This memo tracks a search: for HgTe (zinc blende), what pressure brings the shortest interatomic distance to 2.61 Å within 0.01 Å? Each run uses r2SCAN in the unnamed code. Keep in mind that the calculations can only be done at -1, 0, 15 and 22.5 GPa.

At 0 GPa, the first result is 2.85 Å. So far the result is too high. We know that pressure usually brings the atoms closer together, so that points to 22.5 GPa as the next setting. It gives 2.59 Å.

Between 0 GPa and 22.5 GPa is where the target must be, so 15 GPa is next. That run gives 2.65 Å. No setting hits the target. The target of 2.61 Å falls between the results for 15 GPa and 22.5 GPa, but neither lands within the tolerance. The closest is 22.5 GPa, at 2.59 Å. A straight line between the two puts the target at roughly 20.0 GPa.

Here is the full list of runs described above, in order:

| pressure (GPa) | shortest distance (Å) |
|---|---|
| 0 | 2.85 |
| 22.5 | 2.59 |
| 15 | 2.65 |